### Finding the biaxial strain in the (0001) plane that gives GaBAs2 (R3m) the wanted mean nearest-neighbour distance

We look for the biaxial strain in the (0001) plane that gives GaBAs2 (R3m) a mean nearest-neighbour distance of 2.199 Å, within 0.001 Å. Each run is an LAK calculation in VASP 6.6.1. Pick the setting from this list: -2.25, -1.5, -0.75 and 0 %. Other values cannot be run.

First we calculate at -1.5 %. This gives 2.191 Å. So far the result is too low. We use a known fact here: stretching a crystal usually moves its atoms apart. This points to 0 %, which gives 2.203 Å. A linear estimate from the last two runs gives about -0.50 %. The nearest setting available is -0.75 %. There we get 2.197 Å. We stop here. The target of 2.199 Å lies between the values from -0.75 % and 0 %, and no setting lies between them. Both values are outside the tolerance. -0.75 % comes closest with 2.197 Å. Interpolation gives an estimate of about -0.50 %.